Tuning the lattice parameter c of ZrTiO4 (P-4m2) by pressure

We search for the pressure that brings the lattice parameter c of ZrTiO4 (P-4m2) to 5.202 Å within 0.009 Å, using rigid-ion Morse in LAMMPS. Runs are available at 0, 2, 4 and 6 GPa and at no other setting.

We start at 0 GPa and obtain 5.327 Å. With the value too high, the study turns to the side that the physics favours, because pressure usually shortens the lattice parameters. It runs 2 GPa and obtains 5.262 Å. The last two runs define a straight line that hits the target at about 3.8 GPa. We calculate at the nearest available setting, 4 GPa, which gives 5.207 Å. The result lies within the tolerance, which ends the search after three runs.